**Which biaxial strain in the (0001) plane yields the wanted mean nearest-neighbour distance in PdTe (NiAs type)**

Which biaxial strain in the (0001) plane gives PdTe (NiAs type) a mean nearest-neighbour distance of 2.8004 Å? A deviation of up to 0.0010 Å is accepted. The mean nearest-neighbour distance is calculated with r2SCAN in the unnamed code. Runs are possible only at -0.75, 0, +0.75 and +1.5 %.

A first calculation at 0 % gives 2.8092 Å. Current value: too high. Because stretching a crystal usually moves its atoms apart, we move to −0.75 %. Result: 2.7998 Å. This is within the tolerance. The search ends.